For KF (rock salt), the question is at which thickness of a film with (110) faces the mean nearest-neighbour distance reaches 2.6095 Å, within 0.0050 Å. Calculations with r2SCAN+D3(BJ)-ATM in the unnamed plane-wave code answer it one run at a time. It helps to keep in mind that the calculations cover just 3.8, 9.4, 15 and 20.6 Å, and nothing beyond these settings.

At 3.8 Å, the starting point, the result is 2.4792 Å.

The first run already used a setting at one end of the available range, and its result came out too low. That leaves only settings on one side to try, so the next run uses 9.4 Å. It gives 2.5823 Å.

The result has moved toward the target but has not reached it, so we continue to 20.6 Å and get 2.6119 Å.

That result lies within the tolerance, and the search ends here, after three runs.

The table below lists every run described above, in the order in which it was carried out.

```
thickness (Å),mean nearest-neighbour distance (Å)
3.8,2.4792
9.4,2.5823
20.6,2.6119
```